**Searching among point defects in crystals that contain zirconium for a target gap between filled and empty levels**

The question here is which of 9 point defects in crystals that contain zirconium has a gap between filled and empty levels of 2.23 eV, within 0.10 eV. The gap between filled and empty levels is calculated for one candidate at a time with PBE in Quantum ESPRESSO 7.5.

Earlier calculations give the change in volume per atom of each candidate, as listed below.

```
candidate,crystal structure,defect,change in volume (%)
Ba2SrZr3O9,P-3m1,"Cs-doped, cell of 30 atoms",0.900
BaZr2PbO6,Pmm2,"Sr-doped, cell of 40 atoms",-0.429
Zr3Sn3N8,R-3m,"C-doped, cell of 28 atoms",0.924
ZrO2,Ccce,"12.5% Y, +1.5% biaxial strain in the (110) plane",1.140
ZrHf2TiO8,I-42m,"La-doped, cell of 48 atoms",3.055
Zr3GeO8,I-42m,16.7% V,-1.701
BaZrO3,cubic perovskite,4.17% As,4.157
ZrTiO4,Pmc2_1,"S-doped, cell of 24 atoms",-3.321
SrZrO3,Imma,"Hf-doped, cell of 30 atoms",-0.222
```

As earlier results for point defects in crystals that contain zirconium show, those with a larger change in volume per atom tend to have a smaller gap between filled and empty levels, which serves as a guide in choosing candidates.

1. For BaZrO3 with 4.17% As, the first candidate, the gap between filled and empty levels comes out as 0.18 eV.
2. With the value too low, ZrO2 with 12.5% Y follows, having a smaller change in volume per atom of 1.140 %. It gives 0.00 eV.
3. The result for ZrO2 with 12.5% Y moved away from the target, against the rule of thumb, so change in volume per atom is not all that counts. The search continues. To bring the value up, the next candidate is Zr3GeO8 with 16.7% V, whose change in volume per atom is smaller at −1.701 %. The result is 0.32 eV.
4. Too low a result points to a smaller change in volume per atom, and S-doped ZrTiO4, at −3.321 %, is calculated next, yielding 2.19 eV.

With this result inside the tolerance, the search among crystals ends after four runs.